**Which of the crystals that contain silver had the wanted Young's modulus**

To find which of 10 crystals that contain silver reached a Young's modulus of 24.16 GPa, within 5.00 GPa, candidates were calculated singly with PBEsol in VASP.

The formation energy of the candidates had been calculated before, and the values appear in the table below.

```
candidate           formation energy (eV/atom)
Ag2AuSn (P-3m1)                           0.04
Ca3Ag3AsP2 (P-6)                         -0.81
GaAgHg2Se3S (Cm)                         -0.31
AlGa2Ag3S6 (P31c)                        -0.52
Cs2AgAsCl6 (Fm-3m)                       -1.27
CdAg2S2 (P-3m1)                          -0.19
K3AgBr4 (Pm-3m)                          -1.41
Ta7Ag (Im-3m)                             0.12
LaAg3B2 (P6/mmm)                          0.35
Li4AgF5 (C2/m)                           -2.51
```

Earlier results for crystals that contain silver showed that those with a higher formation energy mostly had a higher Young's modulus, and this guided the choice.

Cs2AgAsCl6 was calculated first. Its Young's modulus came to 34.50 GPa.

With the result too high, the next pick was K3AgBr4, whose formation energy was lower at -1.41 eV/atom. It gave 23.68 GPa.

The match was close enough to 24.16 GPa, and the search among the crystals ended with this one.